### Identifying a crystal with a prescribed elastic constant C12 among crystals of space group P3m1 that contain silicon

The question considered here is which of 13 crystals of space group P3m1 that contain silicon reaches an elastic constant C12 of 132.98 GPa to within 6.00 GPa. Calculations in MACE 0.3.16 with MACE-MPA-0 address it, candidate by candidate. For each candidate, the formation energy has been determined in previous calculations, as summarised in the table below.

```
candidate    formation energy (eV/atom)
Al7Si7Ge2                          0.26
Ni6Pt2Si3Ge                       -0.43
MoSi3C4                           -0.05
TaNb3SiC3                         -0.58
Si3Ge2Sn2C3                        0.40
Si2PbC3                            0.45
NiRu2SiGe2                        -0.20
SiGe4Sn                            0.05
Fe2NiMo2Si4                       -0.13
NbMoSi                             0.06
HgSiBiN                            0.44
MoSi4C5                           -0.11
Si5GeSnC5                          0.15
```

For crystals of space group P3m1 that contain silicon, previous results suggest that the formation energy and the elastic constant C12 tend to move in opposite directions: those with a higher formation energy mostly have a lower elastic constant C12. This serves as a guide in the present search. The search begins with MoSi3C4, for which the calculation gives 98.74 GPa. This value is too low, so a crystal with a lower formation energy is considered next: NiRu2SiGe2, whose formation energy is -0.20 eV/atom. It gives 207.33 GPa. Drawing a straight line through the two most recent results, the target corresponds to a formation energy of roughly -0.10 eV/atom. Among the candidates left, MoSi4C5, with -0.11 eV/atom, lies closest, and its calculation gives 101.17 GPa. A straight line through the last two results places the target at a formation energy of about -0.14 eV/atom. Of the remaining candidates, Fe2NiMo2Si4 comes nearest, with -0.13 eV/atom, and it gives 135.69 GPa. As this value is within the tolerance of the target, the search is concluded, and this crystal is the one sought.